Selecting from films that contain germanium by work function

This section searches 11 films that contain germanium for one with a work function of 4.575 eV, within 0.040 eV, calculating one candidate at a time with PBEsol in the unnamed plane-wave code. Listed below is the mean nearest-neighbour distance for each candidate, as found in earlier calculations.

| candidate | crystal structure | film | mean nearest-neighbour distance (Å) |
|---|---|---|---|
| Th3Ge2(101) | P4/mbm | 5.5 Å | 2.85 |
| Ti2SiGe(010) | C2/m | 5.4 Å | 2.62 |
| BaCo2Ge2(100) | I4/mmm | 9.9 Å | 2.46 |
| NbGe2(11-20) | P6_222 | 8.2 Å | 2.62 |
| Si6GeC(11-20) | R3m | 7.4 Å | 2.17 |
| NiGe(100) | Pnma | 8.0 Å | 2.35 |
| TiTaSi2Ge2(100) | C2 | 6.4 Å | 2.56 |
| Si4GeC(110) | P-1 | 9.2 Å | 2.00 |
| Si5Ge4C(11-20) | R3m | 5.6 Å | 2.26 |
| Ge2Pb3Te5(11-20) | – | 11 Å, Ge at the surface | 3.02 |
| TiSiGe(010) | – | 9 Å, Ge at the surface | 2.54 |

Among films that contain germanium, a larger mean nearest-neighbour distance has mostly gone with a smaller work function in earlier results, and the search uses this as a guide.

1. Starting with Th3Ge2(101), the calculation gives 3.301 eV.
2. The next candidate, Si4GeC(110), has a smaller mean nearest-neighbour distance (2.00 Å), as the last result was too low. It gives 4.581 eV.

This is the crystal that was looked for, and the search ends here.